### Finding the strain along [0001] under uniaxial stress that gives La2LuY3O9 (P3m1) the minimum direct gap we want

Suppose we want the minimum direct gap of La2LuY3O9 (P3m1) to be 4.482 eV, give or take 0.006 eV. What strain along [0001] under uniaxial stress is needed? Calculations with r2SCAN, using VASP 6.6.1, will tell us. Runs are possible at -3.6, -2.4, -1.2 and 0 %, and at no other settings in between or beyond these.

We begin at 0 %, which gives 4.562 eV. Our first run sat at one end of the range of settings, and the value it gave was too high. The only way forward is towards the other end, so we try −2.4 % next and obtain 4.486 eV. This lies within the tolerance, so the search is finished after two runs.